We want the volume per atom of Ta2W2Mo3 (C2/m) to equal 15.786 Å³, within 0.020 Å³. The setting we vary is the biaxial strain in the (001) plane. Each run is a PBEsol calculation in VASP. Only the following settings can be chosen for a run: -2.4, -1.6, -0.8 and 0 %.

At -0.8 %, the first calculation yields 15.899 Å³. The current value is too high. Here the physics helps, since stretching a crystal usually gives it more volume. The next setting is therefore -1.6 %. It gives 15.795 Å³. That is what we wanted. The target of 15.786 Å³ is reached within the tolerance, and the search ends after two runs.